Search for a density target among crystals with the spinel structure that contain oxygen

Among 14 crystals with the spinel structure that contain oxygen, a crystal is sought whose density is 7.732 g/cm³ ± 0.100 g/cm³. Candidates are calculated one by one with PBEsol in Quantum ESPRESSO.

Known mean atomic mass of the candidates:

| candidate | mean atomic mass (u) |
|---|---|
| MgIr2O4 | 67.5 |
| MnAl2O4 | 24.7 |
| Na2MoO4 | 29.4 |
| Ni2CuO4 | 35.0 |
| Al2CuO4 | 25.9 |
| CdRh2O4 | 54.6 |
| Ag2MoO4 | 53.7 |
| MnCr2O4 | 31.8 |
| Ag2WO4 | 66.2 |
| NiRh2O4 | 46.9 |
| In2CuO4 | 51.0 |
| CrIn2O4 | 49.4 |
| LiV2O4 | 24.7 |
| Ga2CuO4 | 38.1 |

In earlier results for crystals with the spinel structure that contain oxygen, the density mostly rises with the mean atomic mass: a higher mean atomic mass goes with a higher density. The candidates are chosen accordingly.

The first candidate is Al2CuO4, with a density of 4.559 g/cm³. The result falls short of the target. The next candidate has a higher mean atomic mass: CdRh2O4 (54.6 u), giving 7.517 g/cm³. Too low. Next: Ag2WO4, with a higher mean atomic mass (66.2 u). Result: 7.723 g/cm³. With this result the crystal matches the target of 7.732 g/cm³ within the tolerance, and the search stops.